**Tuning the c-axis Drude plasma energy of TiH2 (I4/mmm) by pressure**

We search for the pressure that brings the c-axis Drude plasma energy of TiH2 (I4/mmm) to 3.38 eV ± 0.01 eV, using PBE in VASP 6.6.1. No settings other than 0, 2.5, 5 and 7.5 GPa can be run.

At 0 GPa, the first calculation yields 3.25 eV. Too low a value from the first run, made at the outermost setting, leaves one side to search. Running 2.5 GPa next yields 3.27 eV. The last step went the right way but not far enough. Going further, to 5 GPa, gives 3.35 eV. The last step helped but fell short. The run at 7.5 GPa, further along, gives 3.42 eV. The search ends without a match. The results at 5 GPa and 7.5 GPa, which are neighbours among the available settings, bracket 3.38 eV, yet both fall outside the tolerance. 5 GPa comes closest, at 3.35 eV. Linear interpolation puts the target near 6.1 GPa.